The task in this exercise is to find the biaxial strain in the (0001) plane that brings the maximum zone-centre phonon frequency without LO shift of ZrSe2 (CdI2 type) to 237 cm⁻¹, to within 1 cm⁻¹, using PBE+D3(BJ) as implemented in GPAW 26.7.0. Calculations are available only at the following settings: -1, 0, +1 and +2 %.

The first run, at 0 %, gives 249 cm⁻¹. One run cannot show whether to increase or decrease the setting, and the value is too high. At -1 % we obtain 255 cm⁻¹. Fitting a straight line to the last two results puts the target at roughly +2.0 %. Running at +2 %, the nearest setting, gives 237 cm⁻¹. This is within the tolerance, so the search ends.